**Finding a crystal with a target minimum direct gap among crystals that contain chlorine**

We want to find, among 12 crystals that contain chlorine, one with a minimum direct gap of 1.5 eV (within 0.1 eV). Each candidate is calculated in turn using HSE06@PBE in GPAW. Before these calculations, the structures had been relaxed with a different method, PBE+D3(BJ).

Here is the mean atomic mass of every candidate, which is already available.

```json
[
  {"candidate": "LiGaCl4", "structure": "C2/m", "mean atomic mass (u)": 36},
  {"candidate": "CdHgCl4", "structure": "C2/m", "mean atomic mass (u)": 76},
  {"candidate": "BiClO", "structure": "P4/nmm", "mean atomic mass (u)": 87},
  {"candidate": "Ag4I3Cl", "structure": "P3m1", "mean atomic mass (u)": 106},
  {"candidate": "Zn2GeP2Cl2", "structure": "C2", "mean atomic mass (u)": 48},
  {"candidate": "AlCl3", "structure": "C2/m", "mean atomic mass (u)": 33},
  {"candidate": "Ba2SnPbCl8", "structure": "P4mm", "mean atomic mass (u)": 74},
  {"candidate": "Bi2BrClO2", "structure": "P2_1/m", "mean atomic mass (u)": 94},
  {"candidate": "AgBiAsCl", "structure": "R3m", "mean atomic mass (u)": 107},
  {"candidate": "Nb2BiSbCl16", "structure": "C2", "mean atomic mass (u)": 54},
  {"candidate": "MgCl2", "structure": "fluorite", "mean atomic mass (u)": 32},
  {"candidate": "CdBiClO2", "structure": "P2_1/m", "mean atomic mass (u)": 78}
]
```

Earlier results show that, for crystals that contain chlorine, those with a higher mean atomic mass mostly have a smaller minimum direct gap. The choice of candidates follows this.

First up is MgCl2, and its minimum direct gap is 5.1 eV. This is too high. Going to a higher mean atomic mass leads to Bi2BrClO2, at 94 u, which gives 3.3 eV. Too high, so the next choice is AgBiAsCl, whose mean atomic mass is higher at 107 u. The result is 1.5 eV. This crystal matches the target within tolerance, which ends the search.